Sought is the one among 10 nitrogen interstitials whose defect formation energy equals 4.2 eV within 0.2 eV. Each candidate is calculated in turn with PBE using VASP. Earlier calculations give the following values of maximum shift of a host atom for the candidates.

```
candidate,crystal structure,defect,max. shift of a host atom (Å)
TaC,rock salt,"N interstitial, cell of 33 atoms",0.26
Sc3InN4,I4/mmm,"N interstitial, cell of 33 atoms",0.60
Zn3Ni2Si,Fd-3m,"N interstitial, cell of 25 atoms",0.28
LiBC5,Amm2,"N interstitial, cell of 29 atoms",0.47
Cu2Ir,CdI2 type,"N interstitial, −1.5% biaxial strain in the (0001) plane, cell of 28 atoms",0.14
Nb3Sn,Pm-3n,"N interstitial, cell of 33 atoms",0.11
TaMoN,P4/nmm,"N interstitial, cell of 25 atoms",0.33
EuAl9Co2,P6/mmm,"N interstitial, cell of 25 atoms",0.11
Al2GaBN4,Aem2,"N interstitial, cell of 33 atoms",0.64
AlGaInN3,P3m1,"N interstitial, cell of 37 atoms",0.67
```

In earlier results for nitrogen interstitials, those with a larger maximum shift of a host atom were mostly the ones with a higher defect formation energy. This is used to pick the next candidate.

1. A first calculation, for the N interstitial in Zn3Ni2Si, yields a defect formation energy of 2.2 eV.
2. This is too low, so a crystal with a larger maximum shift of a host atom comes next: the N interstitial in LiBC5, whose maximum shift of a host atom is 0.47 Å. It gives 3.3 eV.
3. According to a straight line through the last two results, the target corresponds to a maximum shift of a host atom near 0.63 Å. The N interstitial in Al2GaBN4, whose maximum shift of a host atom of 0.64 Å is closest among those left, yields 4.0 eV.

With this crystal found, the search is complete after three runs.